### Share of Hf replaced by Zr needed for a chosen Young's modulus in Hf3AlN (Cmcm)

We looked for the share of Hf replaced by Zr at which the Young's modulus of Hf3AlN (Cmcm) comes to 233.4 GPa, allowing a tolerance of 1.0 GPa. Each run used PBEsol in the unnamed code. Calculations are available only at the following settings: 0, 33.3, 66.7, 83.3 and 100 %.

The first run, at 66.7 %, gives 235.8 GPa. That is too high, and one run alone does not show which way to move, so a second run was made at 100 %. It gives 229.9 GPa. From the last two runs, a linear estimate places the target at about 80 %. At 83.3 %, the closest available setting, the result is 232.8 GPa. The search is finished: the result lies within the tolerance, reached in three runs.